## Finding the strain along [001] under uniaxial stress that gives Ru5Si3 (Pbam) a target volume per atom

For Ru5Si3 (Pbam), the strain along [001] under uniaxial stress is varied until the volume per atom reaches 13.081 Å³ within 0.008 Å³. All runs use PET-OMat-S in UPET. Runs are available only at the following settings: -2.4, -1.2, 0, +1.2 and +2.4 %.

A first calculation at +1.2 % gives 13.184 Å³.

The current value is too high. Since stretching a crystal usually gives it more volume, the next run uses -1.2 %, which gives 13.105 Å³.

The linear estimate from the last two runs is about -1.9 %. The run at -2.4 %, the closest available setting, gives 13.076 Å³.

This value is close enough to the target, and the search stops here.

For reference, the runs described above appear below in the order of execution.

| strain (%) | volume per atom (Å³) |
|---|---|
| 1.2 | 13.184 |
| -1.2 | 13.105 |
| -2.4 | 13.076 |